### NaBr (rock salt): finding the pressure that gives the wanted mean nearest-neighbour distance

Our target is a mean nearest-neighbour distance of 2.88 Å for NaBr (rock salt), within 0.01 Å. We vary the pressure and calculate each setting with PBEsol in VASP 6.6.1. We restrict the search to 0, 0.5, 1, 1.5 and 2 GPa, since the setup allows runs at these settings only.

We begin with a run at 0 GPa, which gives 2.96 Å.

The current value is too high, and pressure usually brings the atoms closer together. The next run therefore uses 0.5 GPa and returns 2.94 Å.

A straight line through the last two runs reaches the target at about 2.00 GPa. The nearest available setting is 2 GPa, and it gives 2.88 Å.

The result matches 2.88 Å within the tolerance, and the search stops after three runs.